**Tuning the minimum direct gap of MgCdSeS (P3m1) by biaxial strain in the (11-20) plane**

The question was at which biaxial strain in the (11-20) plane the minimum direct gap of MgCdSeS (P3m1) reached 1.201 eV, within 0.007 eV. I answered it with calculations using PBE in VASP. The set of settings open to calculation was 0, +0.5, +1 and +1.5 %, and nothing else.

My first run was at 0 %. It gave 1.294 eV.

The result from the first run, made at an end setting, was too high. Because no setting existed past that end, the search could only continue in one direction, and +1 % gave 1.199 eV.

The result was within the tolerance, which ended the search after two runs.